To find the strain along [0001] under uniaxial stress at which ZnCdSiGeO6 (R3) has a minimum direct gap of 3.16 eV within 0.01 eV, runs at several settings are calculated with r2SCAN in VASP 6.6.1. Calculations are available only at 0, +1, +2 and +3 %.

The calculation at 0 %, the first in the series, gives 3.36 eV. At the first setting, which lies at the edge of the range, the value was too high. The search continues on the only side left, with +1 %, and the result is 3.30 eV.

Drawing a straight line through the last two results puts the target near +3.3 %. The run is made at +3 %, the nearest available setting, and gives 3.16 eV. That is within the tolerance: +3 % gives 3.16 eV. In all, three runs were needed.